The aim of this part of the work was to locate the strain along [100] under uniaxial stress for which the volume per atom of TaNbO4 (P2_1/c) equals 12.11 Å³ within a tolerance of 0.01 Å³. The calculations were carried out with SevenNet-0 in SevenNet. Since runs are possible only at -3, -1.5, 0, +1.5 and +3 %, the answer is restricted to these values.

The search started from +1.5 %, which gives a value of 12.18 Å³.

It is known that stretching a crystal usually gives it more volume. As the current result was too high, this pointed to -1.5 % as the next setting, and the run there gave 12.11 Å³. The result is thus within the tolerance, and the search concluded after two runs in total.